## Finding the pressure that gives LiAuO (Fddd) a target lattice parameter b

The task is to find the pressure at which the lattice parameter b of LiAuO (Fddd) reaches 7.86 Å, within 0.06 Å. Each run is a PBE calculation in VASP. The workflow accepts 0, 5, 10, 15 and 20 GPa as settings and no others.

The search starts at 15 GPa, where the result is 7.59 Å. The result is too low, and because pressure usually shortens the lattice parameters, the search moves to 5 GPa. This run gives 8.16 Å. Drawing a straight line through the last two results puts the target near 10.3 GPa. The next run uses 10 GPa and gives 7.84 Å. With this result inside the tolerance, the workflow finishes after three runs.

The complete sequence of runs, as performed, is given in the table that follows.

```
pressure (GPa)  b (Å)
15               7.59
5                8.16
10               7.84
```